The task is to find, among 15 crystals of space group I-4m2, a crystal whose transverse speed of sound is 2.94 km/s, allowing a deviation of 0.10 km/s. We calculate the candidates one after another with GFN1-xTB in tblite. For each candidate, the volume per atom is known from earlier calculations and is shown below.

\begin{tabular}{lr}
\hline
candidate & volume per atom (Å³) \\
\hline
Al3As2P & 21.52 \\
Al5AsP4 & 21.48 \\
AlGa2As3 & 23.22 \\
Si5Sn & 23.39 \\
Si4PbC5 & 12.27 \\
Al3AsP2 & 21.46 \\
AlIn2P3 & 24.56 \\
Si4GeC5 & 11.46 \\
AlGa2P3 & 22.10 \\
Si2Ge3Sn & 24.54 \\
Al2In3P5 & 24.38 \\
Ga3AsP2 & 22.96 \\
Al2InAsP2 & 22.86 \\
Ga3As2P & 23.47 \\
Si4SnC5 & 11.66 \\
\hline
\end{tabular}

Among crystals of space group I-4m2, a larger volume per atom has mostly gone together with a lower transverse speed of sound in earlier results. This helps us decide which candidate to try next.

We begin with Si4PbC5. Its transverse speed of sound comes out as 4.75 km/s. This is too high, so we next choose a crystal with a larger volume per atom: Al3AsP2, whose volume per atom is 21.46 Å³. It gives 3.52 km/s. We are above the target, so we look for a larger volume per atom. The choice falls on Al2In3P5, with 24.38 Å³, which gives 2.73 km/s. A straight line through the last two results places the target at a volume per atom of about 23.60 Å³. Of the remaining candidates, Ga3As2P comes nearest, with 23.47 Å³, and it gives 2.63 km/s. Contrary to the rule of thumb, Ga3As2P moves the result away from the target. We should keep in mind that other factors besides the volume per atom play a part. Since the value is too low, the next candidate should have a smaller volume per atom. We take AlGa2P3 (22.10 Å³) and find 3.42 km/s. Assuming a straight line through the two most recent points, the target should correspond to a volume per atom of about 22.93 Å³. We therefore calculate Ga3AsP2, whose volume per atom of 22.96 Å³ is closest, and obtain 2.91 km/s. This crystal therefore meets the target of 2.94 km/s, and the search is complete. It took six runs.